We want the pressure at which the density of TaMoN2 (P-6m2) comes to 11.76 g/cm³, give or take 0.01 g/cm³. Calculations with BLYP in SIESTA should tell us. For this study, runs are limited to 0, 2, 4 and 6 GPa, with nothing in between.

Our first run is at 2 GPa. It comes out at 11.61 g/cm³. So far the result is too low. We know that pressure raises the density, so that points to 6 GPa as the next setting. It gives 11.76 g/cm³. Good enough: it is inside the tolerance band around 11.76 g/cm³, so no further runs are needed.